We seek the strain along [001] under uniaxial stress at which Li2O (antifluorite) has a band gap of 5.71 eV, to within 0.01 eV. The band gap is calculated with r2SCAN using the unnamed plane-wave code. Consider only 0, +1.5, +3 and +4.5 %, since runs at any other setting are not possible here.

A first calculation at 0 % gives 5.77 eV.

The first value is too high, and it was obtained at an end of the range. Only one direction is left. Setting +1.5 % gives 5.71 eV. The tolerance is satisfied, and the search is complete.